To find the share of Ca replaced by Pb that brings the transverse speed of sound of Ca (fcc) to 0.852 km/s (tolerance 0.070 km/s), we ran a series of PET-OMAD-S calculations in UPET. Within this study, runs can be made at 0, 50, 75 and 100 % and at no other setting.

We started at 50 %, which gives 1.602 km/s. The value exceeds the target, and with a single run the direction is unknown. At 0 %, a second calculation gives 2.250 km/s. The last step went the wrong way, so the next run was made on the other side, at 100 %. It gives 0.840 km/s. This lies within the tolerance, and the search for 0.852 km/s ended after three runs.